## Search over pressure for a chosen volume per atom of Al3In3Sb3As2P (Cm)

At which pressure does the volume per atom of Al3In3Sb3As2P (Cm) come to 28.65 Å³, within 0.05 Å³? This was answered with PBE calculations in CP2K. Runs were possible only at 0, 0.5, 1, 1.5 and 2 GPa.

A first calculation at 0 GPa returned 29.20 Å³. It is known that pressure lowers the volume per atom. Because the current value was too high, 0.5 GPa was chosen next. It gave 28.91 Å³. The last two results, joined by a straight line, pointed to about 0.95 GPa. The nearest setting was 1 GPa, which gave 28.64 Å³. As this lay within the tolerance, the search stopped here, having used three runs.